Our task is to find, among 15 crystals that contain indium, a crystal whose band gap equals 0.50 eV within 0.07 eV. Calculations with SCAN in GPAW are carried out for one candidate at a time. Before these calculations, the structures were relaxed with a different method, r2SCAN. The table below gives the mean atomic mass of every candidate, which is known beforehand.

```
candidate           mean atomic mass (u)
In4SbAsP2 (P-42m)                   89.7
GaInS3 (Cc)                         56.1
Al4In2SbAs3P2 (Cm)                  62.2
Al5In3As4P4 (P1)                    56.4
Ga3InN4 (P3m1)                      47.5
In2H2C (I-4m2)                      48.7
Al4In2Sb3As3 (Cm)                   77.3
In4NiCu7 (P-3m1)                    80.2
GaInP2 (R3m)                        61.6
Sc2AlIn3N6 (Pm)                     45.4
InBC (P6_3/mmc)                     45.9
Ga3InSb2As2 (Amm2)                  89.7
Ga4In2SbAs5 (P3m1)                  83.7
GaIn2As3 (I-4m2)                    87.4
In2Ag2Au3Sb3 (Pm)                  140.2
```

Earlier results for crystals that contain indium show that those with a higher mean atomic mass mostly have a smaller band gap. This guides the choice of the next candidate. The search starts at Ga4In2SbAs5, whose calculated band gap is 0.00 eV. The value lies below the target, which points to a crystal with a lower mean atomic mass. For Al4In2SbAs3P2, with 62.2 u, the result is 1.14 eV. Joining the last two results by a straight line, we expect the target at a mean atomic mass of roughly 74.3 u. Among the candidates left, Al4In2Sb3As3 (77.3 u) is nearest, and its result is 0.51 eV. The value is within the tolerance of the target, and this crystal is the one sought.